Which of the crystals that contain selenium meets the effective hole mass requirement

Among 8 crystals that contain selenium, the task is to find one with an effective hole mass of 0.23 mₑ, within 0.02 mₑ. The effective hole mass is calculated with PBEsol in VASP, one candidate at a time.

From earlier calculations, the minimum direct gap is already known for each candidate. The values are as follows.

| candidate | structure | minimum direct gap (eV) |
|---|---|---|
| NaNbSe2 | P6_3/mmc | 1.21 |
| LiY3TeSeS3 | P-6 | 1.57 |
| CdCu2SiSe4 | I-4 | 0.43 |
| Mg4Te2SeS | P3m1 | 1.66 |
| In2CdSe4 | I-4 | 0.85 |
| BaNa3LuSe4 | P-43m | 2.45 |
| CsYHgSe3 | Cmcm | 1.36 |
| BeCd2SeS2 | Imm2 | 1.54 |

Among crystals that contain selenium, a larger minimum direct gap has mostly gone together with a larger effective hole mass in earlier results, and the search uses this to choose the next candidate.

Starting with Mg4Te2SeS, the calculated effective hole mass is 0.50 mₑ. This is too high, so the next candidate has a smaller minimum direct gap: CsYHgSe3, whose minimum direct gap is 1.36 eV. It gives 0.40 mₑ. A linear estimate from the last two results places the target near a minimum direct gap of 0.85 eV. The closest remaining candidate is In2CdSe4 (0.85 eV), which gives 0.22 mₑ. The result lies within the tolerance, which makes this the crystal the search set out to find.